**Finding a specified maximum zone-centre phonon frequency without LO shift among crystals of space group I4/mmm that contain tin**

Among 13 crystals of space group I4/mmm that contain tin, we seek one whose maximum zone-centre phonon frequency without LO shift equals 230 cm⁻¹ within 6 cm⁻¹. The maximum zone-centre phonon frequency without LO shift is computed with MACE-MPA-0 in MACE 0.3.16, for a single candidate per run.

The following table gives, for each candidate, the mean nearest-neighbour distance as found in earlier calculations.

| candidate | mean nearest-neighbour distance (Å) |
|---|---|
| SrFeSnBi | 2.974 |
| SrCaHf4Sn2O12 | 2.193 |
| Y2InSn5 | 3.318 |
| Sc2FeGe2Sn4 | 2.667 |
| SnPb6Se7 | 3.082 |
| Ge4SnS5 | 2.556 |
| HoOs2Sn2 | 2.768 |
| ZnSn4Te5 | 3.048 |
| MoSn2 | 2.911 |
| Al4Sn | 2.873 |
| SnPb4Se5 | 3.073 |
| InNiSn | 2.737 |
| CoAuSn | 2.673 |

Previous results for crystals of space group I4/mmm that contain tin suggest a rule we can use here: a larger mean nearest-neighbour distance mostly comes with a lower maximum zone-centre phonon frequency without LO shift. We pick candidates accordingly.

1. Run 1: CoAuSn, which gives 184 cm⁻¹.
2. That is too low, so a crystal with a smaller mean nearest-neighbour distance is next: Ge4SnS5, with a mean nearest-neighbour distance of 2.556 Å. It gives 276 cm⁻¹.
3. A straight line through the last two results puts the target at a mean nearest-neighbour distance of about 2.615 Å. Of the remaining candidates, Sc2FeGe2Sn4 (2.667 Å) comes nearest. It gives 230 cm⁻¹.

The search is complete: this is the crystal we were after, found after three runs.